Biaxial strain in its plane as a means of setting the mean nearest-neighbour distance of MnPbI2Cl2 (single layer)

The aim is to determine the biaxial strain in its plane for which MnPbI2Cl2 (single layer) attains a mean nearest-neighbour distance of 2.732 Å, within a tolerance of 0.002 Å. The calculations are carried out in VASP 6.6.1 with PBEsol. Calculations are available only at the following settings: 0, +1.2, +2.4 and +4.8 %.

At +4.8 %, the initial calculation yields 2.767 Å. So far the result is too high. It is known that stretching a crystal usually moves its atoms apart. The search therefore moves to +1.2 %, which yields 2.733 Å. The deviation from the target is within the tolerance, and the search stops here.